Among 11 crystals that contain tungsten, one is sought whose density equals 8.2 g/cm³ within 0.3 g/cm³. The candidates are calculated one after the other with MACE-MPA-0 in MACE. The mean atomic mass is known for every candidate and is given in the following table.

| candidate | structure | mean atomic mass (u) |
|---|---|---|
| Ru3WO8 | Cmmm | 51.25 |
| CrAlWC | P6_3mc | 68.71 |
| WMoSi2Ge2 | P4/mmm | 80.20 |
| Ta2W | P-3m1 | 181.91 |
| W2P3 | P-6m2 | 92.12 |
| TiW3Si2C6 | P31m | 60.64 |
| NbAlW3N5 | P3m1 | 74.14 |
| HfW2 | cubic Laves | 182.06 |
| Co3Pd3PtW | P-4m2 | 109.37 |
| CrGa4Fe2WGe4 | I-42m | 76.41 |
| TaWGe4 | Cmmm | 109.22 |

Among crystals that contain tungsten, a higher mean atomic mass has in earlier results mostly gone with a higher density, and the search is guided accordingly.

The first crystal calculated is W2P3, with a result of 9.9 g/cm³. To lower the result, the search moves to a lower mean atomic mass: CrAlWC, with 68.71 u, gives 9.2 g/cm³. The value is too high. Taking Ru3WO8 next, whose mean atomic mass is 51.25 u and thus lower, gives 7.6 g/cm³. The last two results, joined by a straight line, point to a mean atomic mass of about 57.80 u. The nearest candidate left is TiW3Si2C6 (60.64 u), which gives 8.4 g/cm³. This crystal therefore satisfies the condition, and the search ends after four runs.